Crystals with the Heusler structure: locating a target density

This entry seeks, among 13 crystals with the Heusler structure, one with a density of 7.027 g/cm³, within 0.200 g/cm³. The density is calculated for one candidate at a time with PBE in CP2K 2026.2.

The table lists the candidates with their known mean atomic masses.

```
candidate,mean atomic mass (u)
AlOs2W,147.8
Ni2OsSi,83.9
TiAlRu2,69.2
LiIn2Pd,85.8
LiGa2Ir,84.7
AlRu2Mo,81.3
Ca2LiMg,27.9
VCo2Sn,71.9
NbAlMo2,77.9
Zn2RhRu,83.7
TiAlMo2,66.7
LiAg2Ge,73.8
Al2CoRu,53.5
```

The choice is guided by earlier results for crystals with the Heusler structure: those with a higher mean atomic mass mostly have a higher density.

The first candidate is Ni2OsSi, with a density of 11.572 g/cm³. Too high a value calls for a lower mean atomic mass. The candidate Al2CoRu, with 53.5 u, is calculated next and gives 7.007 g/cm³. This is the crystal the search was looking for, found after two runs.